This section asks one question. What biaxial strain in the (001) plane gives Ba2TiSnO6 (P4/mmm) a volume per atom of 13.76 Å³, within 0.02 Å³? Runs with rigid-ion Morse in LAMMPS settle it. We can compute results at 0, +1, +2 and +3 %, and at no other setting.

At 0 %, the first run yields 13.44 Å³. The value so far is too low. It is known that stretching a crystal usually gives it more volume. The next run therefore used +2 % and gave 13.75 Å³. This is close enough to the target of 13.76 Å³. The search stops here.